**Finding a crystal with a chosen minimum direct gap among crystals that contain caesium**

The task is to find, among 9 crystals that contain caesium, one with a minimum direct gap of 0.575 eV (within 0.100 eV). Candidates are calculated one by one using revPBE in PySCF. The crystal structures were relaxed beforehand with PBEsol. The mean atomic mass of each candidate is known in advance and listed here.

```
candidate                  mean atomic mass (u)
Cs2PdC2 (P-3m1)                           79.25
CsGeI3 (cubic perovskite)                117.25
CsGeBr3 (R3m)                             89.05
CsGeI3 (R3m)                             117.25
Cs2GeCl6 (Fm-3m)                          61.24
CsCl (CsCl type)                          84.18
CsGeCl3 (R3m)                             62.38
CsLaMoO5 (P4/nmm)                         55.97
CsPbI3 (cubic perovskite)                144.16
```

In earlier results for crystals that contain caesium, the minimum direct gap was mostly smaller where the mean atomic mass was higher. This helps decide which candidate to try. The first candidate is Cs2GeCl6. Its minimum direct gap comes out at 2.155 eV. The last result sits above the target. Next comes CsGeBr3, with its higher mean atomic mass of 89.05 u, and it gives 0.520 eV. That matches 0.575 eV within the tolerance, so this is our crystal.